## Search for the share of Se replaced by S that gives Ga2AgAsSe2 (I-4m2) the wanted transverse speed of sound

Here the question is at what share of Se replaced by S the transverse speed of sound of Ga2AgAsSe2 (I-4m2) comes to 2.362 km/s within 0.010 km/s, and it is answered by PET-OMat-S calculations run in UPET 0.3.1. At 0, 25, 50, 75 and 100 %, and at no other setting, runs could be performed.

The search begins at 50 %, where the result is 2.199 km/s.

One value that is too low does not indicate how the setting should change, so 25 % is tried next and gives 2.125 km/s.

Because the previous change moved the result away from the target, the setting is taken to the opposite side, 100 %, giving 2.356 km/s.

That is close enough to 2.362 km/s, and the search concludes after three runs.